Target lattice parameter a for RuS2 (Pa-3): search over pressure

The aim is to find the pressure at which the lattice parameter a of RuS2 (Pa-3) reaches 5.577 Å, within 0.004 Å. This is determined by calculations with r2SCAN in the unnamed plane-wave code. Runs can be performed at 0, 3, 6 and 9 GPa, and at no other setting.

Run 1 is made at 0 GPa and gives 5.632 Å. It is known that pressure usually shortens the lattice parameters. As the value was too high, the search moved to 3 GPa, and the result was 5.602 Å. A straight line through the last two runs reaches the target at about 5.5 GPa. The nearest available setting is 6 GPa, which gives 5.575 Å. The result agrees with the target of 5.577 Å within the tolerance, so no further runs were made.